To find which of 9 crystals that contain selenium reaches a band gap of 1.025 eV within 0.060 eV, the candidates are calculated in turn with evGW0@r2SCAN in VASP. The calculations start from structures that were relaxed earlier with HSE06. For all candidates, the mean atomic mass is available before the search begins. The values are as follows.

```
candidate     structure  mean atomic mass (u)
Be2Cd3Se4S        I-4m2                  70.3
GaInAg2TeSe3         P1                  95.6
Ga2Cu2Se3S           C2                  66.9
Al4HgAs4Se          R3m                  68.7
InAgSe2           I-42d                  95.2
BeSe          NiAs type                  44.0
Ga2Ag2TeSe3          C2                  90.0
MgAl4As4Se          R3m                  51.1
CdCu2SnSe2S2       Fmm2                  72.5
```

Among crystals that contain selenium, a higher mean atomic mass has mostly gone with a smaller band gap in earlier results. This trend guides the choice of candidates. Starting with Ga2Ag2TeSe3, the calculated band gap is 1.320 eV. Because the value is too high, the search turns to GaInAg2TeSe3, which has a higher mean atomic mass (95.6 u). The calculation gives 1.028 eV. This crystal is the one that was looked for, so the search ends here.